This search aims to find which of 9 crystals of space group R-3m that contain oxygen reaches a bulk modulus of 160.50 GPa, to within 3.00 GPa. The calculations use MACE-MPA-0 in MACE, one crystal after another.

Each candidate's volume per atom has been calculated before, and those values are collected below.

```
candidate  volume per atom (Å³)
KSbO2                    17.320
Mg4Zn3O7                  9.871
AuAsO2                   15.121
Zn2HgO3                  12.663
MgPtO2                   11.849
AuSbO2                   17.680
Mg5Cd2O7                 10.748
AuPO2                    13.419
Hf5CO4                   11.811
```

Earlier results for crystals of space group R-3m that contain oxygen offer a useful guide: among them, a larger volume per atom mostly goes with a lower bulk modulus. That pattern shapes the choice of which candidate to try.

1. The first candidate is Zn2HgO3, and its bulk modulus comes out at 124.14 GPa.
2. That is too low, so the next candidate should have a smaller volume per atom: Mg5Cd2O7, with 10.748 Å³. It gives 142.61 GPa.
3. The value lies below the target. A smaller volume per atom is needed, and Mg4Zn3O7, with 9.871 Å³, gives 159.69 GPa.

This result is close enough to the target of 160.50 GPa, which makes this crystal the one sought.